**Matching a wanted maximum zone-centre phonon frequency without LO shift across crystals that contain indium**

Which of 15 crystals that contain indium has a maximum zone-centre phonon frequency without LO shift of 503.9 cm⁻¹, within 10.0 cm⁻¹? The maximum zone-centre phonon frequency without LO shift is calculated with PET-OMat-S in UPET 0.3.1, one candidate at a time.

Before the search, the bulk modulus of each candidate is known from previous calculations, as listed below.

| candidate | structure | bulk modulus (GPa) |
|---|---|---|
| Sc5In2N7 | I4/mmm | 181.65 |
| Al4In4Sb5As3 | Pmm2 | 47.13 |
| YInN2 | Pm | 150.06 |
| InB2Sb2As | Imm2 | 74.57 |
| In5As2N3 | I-4m2 | 79.47 |
| AlGa2In2P5 | Cm | 69.19 |
| Ga3InSb2As2 | P3m1 | 47.72 |
| InCo2 | P6_3/mmc | 131.87 |
| LaIn2N3 | P-3m1 | 139.78 |
| ScGaInN3 | P3m1 | 178.73 |
| TiAlIn4As5P | Cm | 53.83 |
| InN | zinc blende | 119.90 |
| Ga4InBi5 | R3m | 34.76 |
| In2BSb3 | Imm2 | 48.55 |
| InB5P6 | Cm | 121.72 |

Earlier results for crystals that contain indium show that those with a higher bulk modulus mostly have a higher maximum zone-centre phonon frequency without LO shift. This guides the choice of the next candidate.

For the first candidate, YInN2, the result is 545.1 cm⁻¹. This is too high, so the next candidate has a lower bulk modulus: LaIn2N3, at 139.78 GPa. It gives 497.0 cm⁻¹. The match is within the tolerance, so the search over crystals is complete.